Locating the pressure at which Ga3InO6 (Cm) reaches a target band gap

The question is which pressure brings the band gap of Ga3InO6 (Cm) to 1.96 eV, within 0.03 eV. Calculations with PBEsol in VASP answer it. The available settings are limited to 0, 3, 6, 9 and 12 GPa.

The first run, at 0 GPa, gives 1.63 eV. The first run used the setting at one end of the range, and its value came out too low. That leaves only the settings on one side, so 3 GPa is tried next. It gives 1.86 eV. Not far enough yet. Continuing in the same direction to 6 GPa: 1.95 eV. The result lies within tolerance. Total: three runs.